## Picking one of the crystals of space group P-4m2 that contain carbon by its maximum zone-centre phonon frequency without LO shift

Out of 8 crystals of space group P-4m2 that contain carbon, which has a maximum zone-centre phonon frequency without LO shift of 756.10 cm⁻¹, within 8.00 cm⁻¹? I computed candidates one after another with PBEsol in SIESTA. Previous calculations provide the volume per atom for each candidate, listed below.

```
candidate  volume per atom (Å³)
Ge3C                       17.2
TaSiC2                     12.4
HfSiC2                     13.1
Al2CO                      11.2
ZrSiC2                     13.3
TiSiC2                     11.8
GeSn2C                     22.2
Si3C                       14.7
```

Among crystals of space group P-4m2 that contain carbon, those with a larger volume per atom have mostly had a lower maximum zone-centre phonon frequency without LO shift in earlier results. That guides which candidate to try.

The first candidate is GeSn2C, with a maximum zone-centre phonon frequency without LO shift of 469.69 cm⁻¹. Too low. A smaller volume per atom should help, so the next candidate is ZrSiC2, with a volume per atom of 13.3 Å³. It gives 727.27 cm⁻¹. Joining the last two results by a straight line, the target falls at a volume per atom of about 12.3 Å³. Next is TaSiC2, at 12.4 Å³: 733.65 cm⁻¹. Fell short. Next, TiSiC2, whose volume per atom is smaller at 11.8 Å³, gives 759.25 cm⁻¹. It matches 756.10 cm⁻¹, which ends the search after four runs.